### The thickness of a film with (100) faces at which SiO2 (rutile) attains a chosen minimum direct gap

The aim here is to find the thickness of a film with (100) faces at which SiO2 (rutile) has a minimum direct gap of 4.577 eV to within 0.003 eV. We address this with PBE in GPAW. Runs are available at 6.3, 10.6, 14.8 and 19 Å and at no other settings.

The first run, at 6.3 Å, gives 4.591 eV. Because the first run was already at a limit of the range and came out too high, the remaining choices all fall on one side. 10.6 Å was next in line and produced 4.586 eV.

The last step went the right way but not far enough, so we continued to 14.8 Å. This gives 4.579 eV. This meets the target of 4.577 eV within the tolerance, which concludes the search.